The lattice parameter c of Al2Ni (CdI2 type) is to be brought to 6.112 Å (tolerance 0.010 Å) by varying the share of Al replaced by Cd. Each run uses PBEsol in Quantum ESPRESSO. Settings that can be run are limited to 0, 5.56, 12.5 and 25 %.

At 12.5 % the first run gives 6.142 Å. Too high. One run does not show which way to go, so a second run at 5.56 %: 6.090 Å. The target 6.112 Å falls between the results of the neighbouring settings 5.56 % and 12.5 %. Neither is within tolerance. Best available: 5.56 %, 6.090 Å. By linear interpolation the target would be reached near 8.5 %.